Among 12 chlorine-doped crystals, one with a substitution energy of 7.150 eV, within 0.100 eV, is to be found. Candidates are calculated one at a time with PBE in the unnamed code.

Known distance to the site's neighbours of the candidates, from previous calculations:

```
candidate    crystal structure                                                                defect  mean distance to neighbours (Å)
SrSnO3                    Imma                                            Cl-doped, cell of 40 atoms                            2.507
HfTiSbP                 P6_3mc                                            Cl-doped, cell of 32 atoms                            2.622
Zn3CdSeS3                   Cm   Cl-doped, +1.6% biaxial strain in the (001) plane, cell of 32 atoms                            2.734
Ba2TiSnO6                 Pmm2                                            Cl-doped, cell of 40 atoms                            2.426
NaLaSeO                    R3m                                            Cl-doped, cell of 52 atoms                            2.951
KNbO3                     P4mm                                            Cl-doped, cell of 40 atoms                            2.614
GaIn3O6                     R3                                            Cl-doped, cell of 40 atoms                            2.496
GaCuSeS                     Cc  Cl-doped, +0.75% biaxial strain in the (001) plane, cell of 32 atoms                            2.696
ZrB2                    P6/mmm                                            Cl-doped, cell of 24 atoms                            2.352
MnO                       R-3m                                            Cl-doped, cell of 28 atoms                            2.523
MgZnCd2S2O2               Amm2                                            Cl-doped, cell of 32 atoms                            2.449
SrAg4PbO4                   C2                                            Cl-doped, cell of 30 atoms                            2.593
```

Among chlorine-doped crystals, a larger distance to the site's neighbours has mostly gone with a lower substitution energy in earlier results. The choice is guided by this. The first candidate is Cl-doped Ba2TiSnO6, with a substitution energy of 2.982 eV. The result is too low, so a crystal with a smaller distance to the site's neighbours is taken next: Cl-doped ZrB2, with 2.352 Å. It gives 7.213 eV. The target of 7.150 eV is met by this crystal. The search is complete after two runs.